Search for a specific transverse speed of sound among crystals of three elements

Which of the 13 crystals of three elements has a transverse speed of sound within 0.2 km/s of 3.4 km/s? I calculated the candidates in turn with MACE-MPA-0, using MACE 0.3.16. Earlier calculations provide the mean nearest-neighbour distance for every candidate, as shown in the following table.

| candidate | structure | mean nearest-neighbour distance (Å) |
|---|---|---|
| MnCrTe2 | R3m | 2.739 |
| FeNi3Pt4 | P-4m2 | 2.611 |
| AlGaRu2 | P4/mmm | 2.616 |
| NbGe2Sn | P-4m2 | 2.592 |
| TiCrC | R3m | 2.012 |
| TiNb3N4 | Pm-3m | 2.201 |
| Li4MgHg3 | Im-3m | 2.877 |
| Si4SnC5 | I-4m2 | 1.933 |
| WMo3N4 | P-6m2 | 2.159 |
| Sc3AlN4 | R-3m | 2.189 |
| Ta2ReW3 | Cmm2 | 2.733 |
| Ba3Sn2O7 | I4/mmm | 2.265 |
| MnCrS2 | Imm2 | 2.492 |

The choice of the next candidate is guided by earlier results for crystals of three elements, in which a larger mean nearest-neighbour distance mostly coincided with a lower transverse speed of sound. Starting with MnCrTe2, the result is 1.4 km/s. Too low, so Ba3Sn2O7 was next, as its mean nearest-neighbour distance of 2.265 Å is smaller. The result was 3.0 km/s. Draw a straight line through the last two points. It reaches the target at a mean nearest-neighbour distance of roughly 2.147 Å. WMo3N4, at 2.159 Å, is the closest match left. It gives 4.4 km/s. A linear estimate from the last two points places the target near a mean nearest-neighbour distance of 2.235 Å. The closest remaining candidate is TiNb3N4, at 2.201 Å, which yielded 3.4 km/s. This is the crystal in question, and the search ends after four runs.